The task is to find the biaxial strain in the (0001) plane at which the band gap of WS2 (P6_3/mmc) reaches 0.914 eV, within 0.008 eV. We answer it with PBE+D3(BJ) calculations in VASP 6.6.1. Calculations are available only at -2.4, -1.2, 0, +1.2 and +2.4 %, so the answer has to be chosen from among these settings.

A first calculation at 0 % yields 0.895 eV.

That lies below the target. To learn which way to move, we add a run at +2.4 %, which gives 0.777 eV.

Since the last step made things worse, we move to −1.2 % on the opposite side instead. The result is 0.914 eV.

With this result inside the tolerance, the search is finished.

Each run mentioned above appears once in the table that follows, in the order it was done.

| strain (%) | band gap (eV) |
|---|---|
| 0 | 0.895 |
| 2.4 | 0.777 |
| −1.2 | 0.914 |